The phonon-limited resistivity at 300 K of crystals that contain niobium and the search for a target value

The aim was to find, among 10 crystals that contain niobium, a crystal with a phonon-limited resistivity at 300 K of 18.6 μΩ cm within 0.5 μΩ cm. Calculations used r2SCAN in the unnamed plane-wave code, one candidate after another. For each candidate, the Drude plasma energy is known from earlier calculations, as shown in the following table.

| candidate | structure | Drude plasma energy (eV) |
|---|---|---|
| TaNbCN | Pmm2 | 4.59 |
| HfNbCN | P3m1 | 3.12 |
| TiTaNbC3 | Imm2 | 6.42 |
| Nb3W | Fm-3m | 8.60 |
| HfNbC2 | P4/mmm | 6.20 |
| TiNbAl4 | Amm2 | 4.18 |
| ZrTa2NbSi2 | Fmm2 | 3.91 |
| TaNb2CN2 | P-6m2 | 3.97 |
| Ta3NbN2 | P3m1 | 6.07 |
| Ta2NbCN2 | Pm | 3.62 |

Among crystals that contain niobium, a higher Drude plasma energy mostly goes with a lower phonon-limited resistivity at 300 K, according to earlier results. This trend guided the search.

1. The first candidate is Nb3W. Its phonon-limited resistivity at 300 K is 11.2 μΩ cm.
2. The value is too low. The next candidate, TiTaNbC3, has a lower Drude plasma energy of 6.42 eV and gives 18.8 μΩ cm.

This crystal meets the target of 18.6 μΩ cm, and the search ends.